For 15 crystals of space group P2/m, a maximum zone-centre phonon frequency without LO shift of 321.8 cm⁻¹ is sought, within 6.0 cm⁻¹. One candidate at a time is calculated, using rVV10 in the unnamed plane-wave code. For each candidate, bulk modulus has already been calculated. The results are given in the table.

```
candidate   bulk modulus (GPa)
MoSnS4                   42.25
Bi4Te4SeS                34.35
GePbI2Br2                19.20
PtWTe4                   45.19
ZrPdS4                   40.10
ZrSnS4                   36.74
As4Te4SeS                37.77
Hf3TaSe6S2               38.05
TiGeSe4                  38.38
HfPtS4                   41.46
TiPtSe4                  41.14
Sb4Te4SeS                35.68
TiPdS4                   43.22
HfPdTe4                  37.36
HfPtSe4                  38.19
```

The choice is guided by earlier results for crystals of space group P2/m. In these, a higher bulk modulus mostly went with a higher maximum zone-centre phonon frequency without LO shift.

The search begins with Sb4Te4SeS. It gives 171.2 cm⁻¹. The result is too low. A higher bulk modulus is therefore sought. TiPdS4 is chosen (43.22 GPa), and it gives 317.7 cm⁻¹. With this crystal, the search is complete after two runs.